Finding the biaxial strain in the (001) plane that gives TaNbO5 (Pmn2_1) a chosen mean nearest-neighbour distance

At what biaxial strain in the (001) plane does the mean nearest-neighbour distance of TaNbO5 (Pmn2_1) come to 1.9297 Å, within 0.0020 Å? I answered this with PET-OMat-S calculations in UPET 0.3.1. For this part of the report, the only settings that could be modelled were -3, -1.5, 0, +1.5 and +3 %.

At 0 %, the first calculation gives 1.8974 Å. As the value is too low and the right direction is not yet known, the next run was at −3 %. It gives 1.9305 Å. Since this is within the tolerance, the search stopped at this point, having taken two runs.